This experiment searches 10 crystals that contain scandium for a minimum direct gap of 3.462 eV, with a tolerance of 0.080 eV. The minimum direct gap of each candidate is obtained separately with RPBE in GPAW 26.7.0. Structural relaxation preceded these calculations and was done with PBEsol.

The mean atomic mass of each candidate is already known and is listed below.

```
candidate          mean atomic mass (u)
NaScZr2O6 (I-42m)                    35
ScInN2 (Cm)                          47
ScGaN2 (P3m1)                        36
ScN (P6_3/mmc)                       29
ScZr2AgO6 (I-42m)                    43
ScGaO3 (Cm)                          33
LiScZr2O6 (I-42m)                    33
Ba2ScTaO6 (Pmm2)                     60
Sc2AlGaO6 (P-6m2)                    28
ScInSiSnO7 (P1)                      38
```

For crystals that contain scandium, previous results show that the minimum direct gap is mostly smaller where the mean atomic mass is higher. The next candidate is chosen with this in mind.

The calculation of ScGaN2, as first candidate, yields 2.573 eV. Too low. Moving to a lower mean atomic mass, the search takes Sc2AlGaO6, whose mean atomic mass is 28 u, and obtains 3.495 eV. This crystal is therefore the one sought, and no further candidates are examined.